Band gap across crystals of space group Imm2

This entry looks for a band gap of 1.726 eV, to within 0.070 eV, among 12 crystals of space group Imm2, calculating one candidate at a time with r2SCAN in GPAW. Structures were relaxed beforehand with PBEsol.

For guidance, the table gives the known mean atomic mass of every candidate.

```json
[
  {"candidate": "Zn3TeSeS", "mean atomic mass (u)": 72.5},
  {"candidate": "SiGe5", "mean atomic mass (u)": 65.2},
  {"candidate": "NbW3Si7Ge", "mean atomic mass (u)": 76.1},
  {"candidate": "SiGe3Sn2", "mean atomic mass (u)": 80.6},
  {"candidate": "Ga2InAsP2", "mean atomic mass (u)": 65.2},
  {"candidate": "Zn5TeSeS3", "mean atomic mass (u)": 63.0},
  {"candidate": "Ge5Sn", "mean atomic mass (u)": 80.3},
  {"candidate": "TaW3Si7Ge", "mean atomic mass (u)": 83.5},
  {"candidate": "BaSrTi2O6", "mean atomic mass (u)": 41.7},
  {"candidate": "VW3Si7Ge", "mean atomic mass (u)": 72.6},
  {"candidate": "SnPb2TeSe2", "mean atomic mass (u)": 136.4},
  {"candidate": "In3As2P", "mean atomic mass (u)": 87.5}
]
```

For crystals of space group Imm2, past results show a higher mean atomic mass usually together with a smaller band gap. Candidates are picked accordingly.

First candidate: NbW3Si7Ge, with a band gap of 0.000 eV. With the value too low, BaSrTi2O6 comes next for its lower mean atomic mass of 41.7 u, and it gives 2.436 eV. The linear estimate from the last two results is a mean atomic mass of about 51.7 u. Of the crystals left, Zn5TeSeS3, at 63.0 u, is nearest, and it gives 1.728 eV. This is the crystal we were looking for, so the search stops here.